### On the strain along [001] under uniaxial stress required for a given minimum direct gap of ZnSiS3 (Cc)

The task is to find the strain along [001] under uniaxial stress at which the minimum direct gap of ZnSiS3 (Cc) reaches 4.52 eV, within 0.01 eV. This is answered by calculations with PBE0@PBE in GPAW 26.7.0. Before these calculations, the structures were relaxed with PBEsol. Runs are possible at -1.5, 0, +1.5 and +3 %, and at no intermediate or other setting.

At 0 %, the first calculation yields 4.31 eV. The result lies below the target, and one run alone does not indicate the direction of change. A second run at +1.5 % gives 4.39 eV.

A linear estimate from the last two results places the target at about +3.9 %. The closest setting available, +3 %, gives 4.52 eV. The target is thus met within the tolerance, and the search concludes after three runs.